Matching a wanted minimum direct gap within crystals that contain tin

The aim is to find, among 10 crystals that contain tin, a crystal with a minimum direct gap of 0.438 eV, accepted within 0.100 eV. Each candidate is calculated separately with rev-vdW-DF2, using CP2K. The crystal structures used here were relaxed beforehand with PBEsol. The candidates are listed below together with their mean atomic mass, which does not need to be calculated.

```
candidate   structure  mean atomic mass (u)
Cu6MoSnS8          Pm                  53.3
Mg2Sn2SeS3         Pm                  57.6
Si2SnO6            C2                  30.1
Ba2TiSnO6        Amm2                  53.7
HfSnO4         P2_1/m                  60.2
ZrSn2N4           R3m                  55.0
Ge4SnTe5           Cm                 104.7
Mg2Sn3SeS4       Imm2                  61.2
Sr2TiSnO6      P4/mmm                  43.8
Si5Ge6Sn           Cm                  57.9
```

For crystals that contain tin, earlier results indicate that the minimum direct gap is mostly smaller where the mean atomic mass is higher. The search uses this to decide which candidate to try.

The search begins with ZrSn2N4, which gives 1.130 eV.

Because the value is too high, the search turns to Mg2Sn3SeS4, which has a higher mean atomic mass (61.2 u). The calculation gives 0.411 eV.

With this result inside the tolerance, the crystal is identified, and the workflow stops after two runs.